Which of 9 films that contain titanium has an ionisation energy of 6.64 eV, within 0.09 eV? Candidates are calculated one after another with TPSS in VASP. All structures were first relaxed with PBEsol.

Below, the band gap of each candidate is given as found in earlier calculations.

| candidate | crystal structure | film | band gap (eV) |
|---|---|---|---|
| Ti2SO3(001) | – | 9 Å, S at the surface | 2.08 |
| HfTiTeO3(001) | – | 7 Å, Te at the surface | 0.56 |
| TiO2(001) | – | 9 Å, O at the surface | 2.73 |
| Sr2TiO4(001) | I4/mmm | 6.3 Å | 2.06 |
| Ti2SeO3(001) | – | 9 Å, Se at the surface | 1.74 |
| TiSiN2O(010) | Cc | 8.7 Å | 1.83 |
| HfTiO4(100) | Pmn2_1 | 3.9 Å | 4.44 |
| ZrTiO4(100) | Pmma | 7.8 Å | 2.52 |
| TiGeO4(001) | P2_1/c | 4.9 Å | 2.64 |

Within films that contain titanium, earlier results link a larger band gap to a higher ionisation energy in most cases, which guides the choice of candidates.

Sr2TiO4(001) comes first. Its ionisation energy is 3.96 eV. The value is below the target. A candidate with a larger band gap, HfTiO4(100) at 4.44 eV, gives 7.61 eV. Too high a value calls for a smaller band gap. The candidate TiO2(001), with 2.73 eV, is calculated next and gives 6.60 eV. This is the crystal the search was looking for, found after three runs.